Searching crystals that contain zinc for a target Young's modulus

The question is which of 13 crystals that contain zinc comes within 7.0 GPa of a Young's modulus of 40.9 GPa. Calculations with PBEsol in VASP 6.6.1 check one candidate at a time.

Earlier calculations supply the formation energies listed here for all candidates.

| candidate | formation energy (eV/atom) |
|---|---|
| CsZnSb (P-6m2) | −0.3713 |
| NaZn2TlF6 (Pmm2) | −2.2664 |
| Mg3ZnSe4 (P-43m) | −1.0658 |
| Mg3Zn2O5 (C2/m) | −2.2523 |
| ZnBeGe2As2P2 (C2) | −0.1759 |
| Mg2Zn3SeS4 (I-4m2) | −0.9957 |
| ZnCdNF (P3m1) | −0.5861 |
| ZnCdTeSe (Pmm2) | −0.4717 |
| MgZn3O4 (Cm) | −1.7982 |
| Na2ZnSnSe3S (Cm) | −0.7150 |
| MgZnCd2S4 (Cm) | −0.8490 |
| Ta2Zn2O7 (Fd-3m) | −2.2136 |
| MgZnGeO4 (Imma) | −1.9972 |

Earlier results on crystals that contain zinc guide the selection. Where the formation energy is higher, the Young's modulus is mostly lower.

The search begins with ZnCdNF, whose Young's modulus is 52.7 GPa. Since the value is too high, we choose ZnCdTeSe, whose formation energy is higher at −0.4717 eV/atom. Its result is 50.6 GPa. The value is too high. Next comes CsZnSb, with a higher formation energy of −0.3713 eV/atom, and it gives 43.0 GPa. The result matches the target of 40.9 GPa within the tolerance. This is the crystal the search looks for.